### Exercise: adjusting the strain along [111] under uniaxial stress to set the mean nearest-neighbour distance of ZnS (zinc blende)

At what strain along [111] under uniaxial stress does the mean nearest-neighbour distance of ZnS (zinc blende) reach 2.3391 Å, to within 0.0005 Å? We answer this with calculations using MS2 in GPAW. Calculations can only be run at the following settings: -0.75, 0, +0.75 and +1.5 %.

The first run, at 0 %, gives 2.3353 Å. Our value is too low. It is known that stretching a crystal usually moves its atoms apart, so the search continues with +0.75 %. This gives 2.3370 Å. From a straight line through the two most recent points, the target lies near +1.68 %. At +1.5 %, the nearest available setting, the result is 2.3388 Å. This result is close enough to the target, so no further runs are needed.

All of the runs mentioned in this section are set out in the table below, in order of when they were carried out.

```
strain (%)  mean nearest-neighbour distance (Å)
0                                        2.3353
0.75                                     2.3370
1.5                                      2.3388
```